**The effective electron mass of crystals that contain cadmium and the search for a given value**

Which of 10 crystals that contain cadmium has an effective electron mass of 0.37 mₑ, within 0.01 mₑ? To find out, I calculated the effective electron mass of the candidates one at a time with PBE+D3(BJ) in VASP 6.6.1. For the structures themselves, I relied on an earlier relaxation with PBEsol.

The following table gives the band gap of the candidates, taken from earlier calculations.

| candidate | structure | band gap (eV) |
|---|---|---|
| MgZn2Cd3O6 | P3m1 | 0.357 |
| NaLi5CdBr8 | Immm | 3.332 |
| Zn5CdTeSeS4 | Cm | 1.035 |
| LiCd5O3F5 | R3m | 0.871 |
| Na3Li3CdBr8 | C2/m | 3.393 |
| Li6CdBr8 | Fm-3m | 3.322 |
| Zn5CdSe2S4 | Cm | 1.465 |
| ZnCdGeO4 | Imma | 0.703 |
| MgZn2CdS4 | P3m1 | 1.923 |
| Na4Li2CdBr8 | I4/mmm | 3.428 |

For crystals that contain cadmium, earlier results indicate that the effective electron mass is mostly larger where the band gap is larger. The choice of candidates followed this. The first candidate was Na4Li2CdBr8, for which the effective electron mass came out as 0.39 mₑ. Since this exceeds the target, I turned to a crystal with a smaller band gap, namely Li6CdBr8 (3.322 eV), and obtained 0.36 mₑ. This is the crystal sought. The search took two runs in total.